This part looks for a crystal among 9 crystals of space group Pmm2 whose Fermi velocity is 2.588 ×10⁵ m/s, with a tolerance of 0.070 ×10⁵ m/s. Candidates are calculated one after the other with LDA, using Quantum ESPRESSO. The table below lists the mean nearest-neighbour distance of each candidate, taken from earlier calculations.

| candidate | mean nearest-neighbour distance (Å) |
|---|---|
| RuWN2 | 2.095 |
| ZnNiPd2 | 2.578 |
| La2ScNb | 3.142 |
| Y2ScNb | 3.151 |
| La2ScTa | 3.125 |
| WMoSiGe | 2.506 |
| VWN2 | 2.091 |
| La2ScV | 3.094 |
| In3Sb | 3.102 |

Earlier results for crystals of space group Pmm2 show that those with a larger mean nearest-neighbour distance mostly have a lower value of the Fermi velocity. This was used to guide the choice of candidates.

For the first candidate, Y2ScNb, the calculated Fermi velocity is 2.392 ×10⁵ m/s.

The value is too low. The next choice is therefore In3Sb, which has a smaller mean nearest-neighbour distance of 3.102 Å, and its result is 7.734 ×10⁵ m/s.

Since the result is above the target, a crystal with a larger mean nearest-neighbour distance is chosen next. This is La2ScNb, whose mean nearest-neighbour distance is 3.142 Å, and it gives 2.581 ×10⁵ m/s.

Since this lies within the tolerance, this crystal is the one being searched for.